Which of the crystals of three elements has the refractive index we are after?

Here the goal is a refractive index of 1.401, to within 0.060, and the candidates are 16 crystals of three elements. Using r2SCAN+D3(BJ)-ATM in the unnamed plane-wave code, we calculate them one at a time.

We can start from earlier results, which give the following values of minimum direct gap for the candidates.

| candidate | minimum direct gap (eV) |
|---|---|
| MgGeO3 (R-3) | 5.1 |
| HfGeO4 (F-43m) | 5.2 |
| BaTiO3 (R3m) | 3.2 |
| CaCO3 (R-3c) | 5.9 |
| GaAlP2 (P3m1) | 2.1 |
| TiZnO3 (R-3) | 3.5 |
| HfTiO4 (I-4m2) | 2.9 |
| MgCO3 (R-3c) | 6.4 |
| SrCa2As2 (P-3m1) | 2.3 |
| NaMgF3 (cubic perovskite) | 7.6 |
| SbI3Cl8 (P-1) | 1.5 |
| WSeS (Pm) | 1.3 |
| TiGeO4 (I-4m2) | 3.1 |
| KNbO3 (P4mm) | 2.9 |
| CsMgF3 (cubic perovskite) | 8.1 |
| YAuO2 (R-3m) | 3.0 |

Earlier results for crystals of three elements offer a useful guide: those with a larger minimum direct gap mostly have a lower refractive index.

We start with CaCO3, which comes out at 1.623. That is too high, so the next pick has a larger minimum direct gap: MgCO3, at 6.4 eV. It gives 1.633. So MgCO3 went the wrong way. The rule of thumb does not always hold, and the minimum direct gap is only part of the picture. To bring the result down, we choose NaMgF3, whose minimum direct gap of 7.6 eV is larger. Its result is 1.369. This is the crystal we were looking for.